The target is a density of 5.535 g/cm³ for ScAgO2 (P6_3/mmc), with a tolerance of 0.008 g/cm³. The setting varied is the biaxial strain in the (0001) plane. Each run uses r2SCAN in VASP. Runs were possible only at the settings -1, -0.5, 0, +0.5 and +1 %.

At -1 %, the calculation yields 5.623 g/cm³. The result so far is too high. It is known that stretching a crystal usually lowers its density. The next run therefore uses -0.5 %. It gives 5.580 g/cm³. A straight line through the last two runs reaches the target at about +0.02 %. The nearest available setting is 0 %. It gives 5.538 g/cm³. The result is within the tolerance. No further runs are needed.

The following table repeats each run from the text above in sequence.

```
strain (%)	density (g/cm³)
-1	5.623
-0.5	5.580
0	5.538
```